Calculations with PBEsol in VASP are run on one candidate at a time to find which of 15 crystals of space group Imma has an effective hole mass of 1.340 mₑ, within 0.040 mₑ.

The band gap of each candidate, from earlier calculations, is listed below.

```
candidate,band gap (eV)
MgAlInO4,2.633
Ca3SiS,0.596
Si2GeN4,1.836
CdAl2O4,2.055
CaTa2SnO7,1.008
CsPbIBr2,1.290
Be4SO3,3.849
CsNbWO6,2.793
TiZnO3,1.871
BaZrSi2O7,2.118
Li2HSCl,3.715
SnPbO3,1.624
MgAlGaO4,3.897
BaTi2SnO7,1.119
AlInO3,1.810
```

In crystals of space group Imma, as earlier results show, a larger effective hole mass mostly accompanies a larger band gap. The search uses this as a guide. First comes Si2GeN4. Its effective hole mass is 0.685 mₑ. Too low, so the search moves to a larger band gap and takes Li2HSCl, with 3.715 eV. The result is 1.329 mₑ. Close enough to 1.340 mₑ, so this crystal is the one looked for.